Problem: from 13 crystals of space group Amm2 that contain oxygen, find a crystal with an electronic permittivity of 2.9 (tolerance 0.1). The electronic permittivity is computed with PBE in VASP 6.6.1 for one candidate at a time.

For each candidate, the table lists the minimum direct gap obtained in earlier calculations.

| candidate | minimum direct gap (eV) |
|---|---|
| SnPbO3 | 1.8 |
| Mg2ZrTiO6 | 3.1 |
| BaTi2PbO6 | 2.8 |
| ZnBe3O4 | 3.5 |
| TiGeO3 | 2.4 |
| Li8SiGeO8 | 4.5 |
| CaTi2PbO6 | 2.5 |
| NbInPb2O6 | 2.8 |
| TiGe2SnO6 | 1.9 |
| BaSrZr2O6 | 3.5 |
| BaMgTi2O6 | 3.2 |
| Sr2ZrHfO6 | 3.9 |
| CaTi2SnO6 | 1.8 |

For crystals of space group Amm2 that contain oxygen, earlier results suggest that a larger minimum direct gap usually comes with a lower electronic permittivity, so the choice follows that trend.

The calculation for CaTi2SnO6, the first candidate, gives an electronic permittivity of 5.4.

The last value is too high. Choosing a larger minimum direct gap leads to BaSrZr2O6, with a minimum direct gap of 3.5 eV, which gives 4.7.

A candidate with a larger minimum direct gap should bring the value down. The next one is Li8SiGeO8, whose minimum direct gap is 4.5 eV, and it gives 2.9.

Its result lies within the tolerance, so this is the crystal that was looked for.